Selecting from films that contain indium by ionisation energy

Using HSE06 in the unnamed code, we calculate the ionisation energy of 13 films that contain indium one at a time until we find one that reaches 5.21 eV within 0.10 eV. Before these calculations were made, the crystal structures had been relaxed with a different method, PBE.

The following table summarises the band gap for all candidates, as obtained in earlier calculations.

| candidate | crystal structure | film | band gap (eV) |
|---|---|---|---|
| AlInO3(11-20) | R3c | 5.2 Å | 2.894 |
| Al3GaInAs5(11-20) | R3m | 4.1 Å | 2.474 |
| In2WO6(001) | P4_2/mnm | 4.8 Å | 2.317 |
| ZnAlInO4(11-20) | R3m | 4.9 Å | 2.662 |
| In4CdAs4S(11-20) | R3m | 4.3 Å | 2.158 |
| InN(10-10) | wurtzite | 12.4 Å | 0.833 |
| ScInO3(11-20) | R3c | 5.5 Å | 3.259 |
| In2AsP(11-20) | R3m | 10.7 Å | 1.420 |
| GaIn3N4(010) | Cm | 8.7 Å | 1.391 |
| AlInCu2O4(11-20) | P-3m1 | 7.8 Å | 1.483 |
| InCuO2(11-20) | R-3m | 8.4 Å | 1.337 |
| Y3In2N5(11-20) | R-3m | 3.4 Å | 1.381 |
| ScInN2(110) | P4/mmm | 6.9 Å | 0.468 |

Our choice is guided by earlier results for films that contain indium, in which a larger band gap mostly went along with a higher ionisation energy. We start with ZnAlInO4(11-20), whose ionisation energy comes out as 6.59 eV. This is too high, so a crystal with a smaller band gap is chosen next: In2AsP(11-20), with a band gap of 1.420 eV. It gives 5.40 eV. A straight line through the last two results puts the target at a band gap of about 1.222 eV. Of the crystals left, InCuO2(11-20) comes nearest, with 1.337 eV, and it gives 5.20 eV. This crystal thus meets the target of 5.21 eV within the tolerance, and the search is complete after three runs.